### Searching among crystals of three elements for a wanted Debye temperature

Among 11 crystals of three elements, we look for one with a Debye temperature of 828.63 K, to within 20.00 K. Calculations use PET-OMat-S in UPET, one candidate per run. The mean atomic masses of all candidates are available beforehand and listed here:

```
candidate,structure,mean atomic mass (u)
FeCoPt2,Pmm2,126.23
Li6CoSb2,P-62m,38.23
In2AsP,R-3m,83.88
V3CN2,C2/m,32.14
SiGe8C,Imm2,62.11
FeAuB8,C2/m,33.93
In3SbAs2,Imm2,102.68
TiMoSi2,R-3m,50.00
VMoB2,Amm2,42.13
CrCo2Si,Heusler,49.49
K5Cd2As3,I4/mmm,64.51
```

We choose candidates with one rule in mind: in earlier results for crystals of three elements, those with a higher mean atomic mass mostly had a lower Debye temperature.

Candidate one: FeAuB8. Result: 641.95 K. Because the result is too low, V3CN2 is calculated next. Its mean atomic mass of 32.14 u is lower, and it yields 833.92 K. That matches the target within the tolerance. This crystal is the one we were looking for.